The task is to find which of 10 crystals that contain lead has a maximum zone-centre phonon frequency without LO shift of 211.70 cm⁻¹, within 30.00 cm⁻¹. Single-candidate runs with PET-OMat-S in UPET are used.

Table: bulk modulus of the candidates, from earlier calculations.

```
candidate   structure  bulk modulus (GPa)
TiVPb2O6       P4/mmm               164.8
Si5PbN8            Pm               149.1
GeSnPbC          Pmm2                50.9
SnPb2S3         P-3m1                54.0
LaTiPb4        P6/mmm                50.5
Pb6Te2SeS3       P2/m                46.1
Si5PbN8          R-3m               224.3
Ge2Pb3Te5        R-3m                43.8
Ge2SnPb           R3m                40.2
TiNbPb2O6      P4/mmm               172.8
```

Earlier results for crystals that contain lead show that those with a higher bulk modulus mostly have a higher maximum zone-centre phonon frequency without LO shift. This guides the choice of candidates.

1. First, GeSnPbC is calculated, giving 497.53 cm⁻¹.
2. The result is too high. Ge2SnPb, with a lower bulk modulus of 40.2 GPa, follows and gives 204.91 cm⁻¹.

With a deviation from 211.70 cm⁻¹ inside the tolerance, this crystal is the one sought.